### Finding the strain along [100] under uniaxial stress that gives In5Ag7 (Imm2) the volume per atom we want

We want the strain along [100] under uniaxial stress at which the volume per atom of In5Ag7 (Imm2) reaches 19.12 Å³, within 0.01 Å³, and we find it with PBEsol calculations in VASP. We can only run calculations at 0, +0.8, +1.6 and +2.4 %, so those are the settings we have to work with.

We begin with 0 %, which gives 19.06 Å³.

Right now we are too low. Here the physics helps: stretching a crystal usually gives it more volume. That points us to +0.8 %, which gives 19.12 Å³. We are within the tolerance now, so we can stop. In total it takes two runs.